The question is at which share of Ba replaced by Sr the formation energy of Ba3HfTi2O9 (P-3m1) reaches -3.1374 eV/atom, within 0.0020 eV/atom. It is answered by PBE calculations in GPAW 26.7.0. Only the settings 0, 33.3, 66.7 and 100 % can be used for the runs.

A first run at 100 % gives -3.1711 eV/atom. Too low a value was returned by the first run, made at an extreme setting. This left settings on a single side, of which 33.3 % was taken next. It gave -3.1460 eV/atom. Linear estimation from the last two runs points to about 10 %, so 0 % is used as the nearest setting. This yields -3.1384 eV/atom. With this, the target of -3.1374 eV/atom is met within the tolerance, and the search is ended.